**Finding the strain along [110] under uniaxial stress that gives ScN (rock salt) a target volume per atom**

The question is at which strain along [110] under uniaxial stress the volume per atom of ScN (rock salt) reaches 11.565 Å³, within 0.009 Å³. I answered it with PW91 calculations in Quantum ESPRESSO 7.5. You can't pick an arbitrary value here. Runs are possible only at 0, +0.8, +1.6 and +2.4 %.

A first calculation at 0 % comes out at 11.445 Å³.
At this point the result is too low. The physics helps here: stretching a crystal usually gives it more volume. So +0.8 % is the sensible next step, and it returns 11.504 Å³.
Drawing a straight line through the last two points puts the target near +1.63 %. The closest setting I can use is +1.6 %, and it gives 11.562 Å³.
That meets the target within the tolerance, and the search ends here.